For TaRuWMo (F-43m), the biaxial strain in the (001) plane was varied to bring the Fermi velocity to 3.838 ×10⁵ m/s, within 0.020 ×10⁵ m/s. Each run was a PBE calculation in SIESTA 5.4.2. We were able to run the calculations at 0, +1, +2 and +3 % and at no other settings.

The first setting tried was +1 %, and the result was 3.739 ×10⁵ m/s. The value was below the target. Since one run could not show the direction, a second run was made at +2 %, which gave 3.598 ×10⁵ m/s.

A straight line through the last two runs reached the target at about +0.3 %. The nearest available setting was 0 %, which gave 3.850 ×10⁵ m/s. This met the target of 3.838 ×10⁵ m/s within the tolerance, so the search was complete.